Which of 11 crystals of two elements has a minimum direct gap of 4.237 eV, within 0.200 eV? The candidates were calculated one at a time with HSE06 in VASP to answer this. Each structure entered these calculations after a prior relaxation with rev-vdW-DF2. The candidates are listed below together with their mean atomic mass, known in advance.

| candidate | structure | mean atomic mass (u) |
|---|---|---|
| SiC | P6_3mc | 20.05 |
| BN | R3m | 12.41 |
| BaO | P4/nmm | 76.66 |
| PbS | P6_3mc | 119.63 |
| BN | rock salt | 12.41 |
| GaTe | R3m | 98.66 |
| SiC | zinc blende | 20.05 |
| SnS2 | P6_3mc | 60.94 |
| WS2 | P6_3/mmc | 82.65 |
| WS2 | R3m | 82.65 |
| GeSe | R3m | 75.80 |

Among crystals of two elements, a higher mean atomic mass has mostly gone along with a smaller minimum direct gap in earlier results, which served as a guide in this search.

The search begins with BN (rock salt), which gives a minimum direct gap of 7.239 eV. The value is too high, which points to a crystal with a higher mean atomic mass, and SnS2, whose mean atomic mass is 60.94 u, yields 2.215 eV. Being too low, the result leads to SiC (P6_3mc), a candidate with a lower mean atomic mass of 20.05 u. Its calculation gives 4.172 eV. That matches 4.237 eV within the tolerance, so this crystal is the one being looked for.